The thickness of a hydrogen-capped film with (111) faces is varied until the calculated ionisation energy of Ge (diamond) comes within 0.01 eV of 4.53 eV. All runs use r2SCAN in GPAW 26.7.0. Before these calculations, the structures had been relaxed with PBEsol. Calculations can be carried out only at the following settings: 6.6, 9.9, 13.1 and 16.4 Å.

The initial run is made at 6.6 Å and gives 4.79 eV. At the limit of the range the value obtained was higher than required. The search therefore moves inward to 13.1 Å, for which the calculation gives 4.57 eV. The change was in the right direction but insufficient. Continuing to 16.4 Å gives 4.53 eV. As this is within the tolerance of the target value, no further runs were made. The search required three runs.